## On the thickness of a film with (11-20) faces required for a prescribed minimum direct gap of HgCdTe2 (P3m1)

The question addressed here is at which thickness of a film with (11-20) faces the minimum direct gap of HgCdTe2 (P3m1) reaches 1.926 eV, within 0.050 eV. It is answered by PBEsol calculations in GPAW. Runs can be performed at 4.6, 6.9, 9.2 and 11.5 Å and at no other settings.

At 11.5 Å, the first calculation yields 0.991 eV. The search began at an extreme of the available settings. The value obtained there was too low, which leaves only settings on one side. Of these, 6.9 Å is taken next and gives 1.463 eV.

Since the last step moved towards the target without reaching it, the setting is advanced further, to 4.6 Å, where the value is 1.948 eV. With this result inside the tolerance, the search ends.